Which crystal fits? A target band gap among crystals that contain thallium

Which of 16 crystals that contain thallium has a band gap of 2.250 eV, within 0.200 eV? We calculate the band gap for one candidate at a time. Each run uses AM05 in SIESTA 5.4.2.

The table below lists the formation energy of each candidate from earlier calculations.

```json
[
  {"candidate": "RbTlSnF6 (P3m1)", "formation energy (eV/atom)": -2.47},
  {"candidate": "CsTlPb2Br6 (Pmn2_1)", "formation energy (eV/atom)": -1.24},
  {"candidate": "TiTlAsSe5 (P-1)", "formation energy (eV/atom)": -0.50},
  {"candidate": "TlPbI3 (Cmcm)", "formation energy (eV/atom)": -0.92},
  {"candidate": "SrTl2PbI6 (C2/m)", "formation energy (eV/atom)": -1.25},
  {"candidate": "KTlSnF6 (P3m1)", "formation energy (eV/atom)": -2.45},
  {"candidate": "CsTl3Pb4Br12 (Pm)", "formation energy (eV/atom)": -1.12},
  {"candidate": "SrTlI3 (Cmcm)", "formation energy (eV/atom)": -1.58},
  {"candidate": "Li4Tl2SeC (R-3m)", "formation energy (eV/atom)": 0.08},
  {"candidate": "Li2TlCuO2 (I4mm)", "formation energy (eV/atom)": -1.16},
  {"candidate": "TlBiTeSe (C2/m)", "formation energy (eV/atom)": -0.38},
  {"candidate": "CaTl2Sn (P4/mmm)", "formation energy (eV/atom)": -0.33},
  {"candidate": "Tl2GeSnCl6 (Pm)", "formation energy (eV/atom)": -1.09},
  {"candidate": "TiTlPSe5 (C2/m)", "formation energy (eV/atom)": -0.59},
  {"candidate": "YTlAu2 (Heusler)", "formation energy (eV/atom)": -0.57},
  {"candidate": "Cs3TlPb4Br12 (Pm)", "formation energy (eV/atom)": -1.36}
]
```

The choice is guided by earlier results for crystals that contain thallium. In those, the formation energy and the band gap mostly move in opposite directions. A higher formation energy therefore points to a smaller band gap. The first candidate is YTlAu2. Its band gap comes out as 0.000 eV. The result is below the target. The next candidate should have a lower formation energy. We take SrTlI3, whose formation energy is −1.58 eV/atom. It gives 3.357 eV. A linear estimate from the last two results points to a formation energy near −1.25 eV/atom. The closest remaining candidate is SrTl2PbI6 (−1.25 eV/atom). The result is 2.344 eV. The tolerance is met. We have found the crystal we were looking for.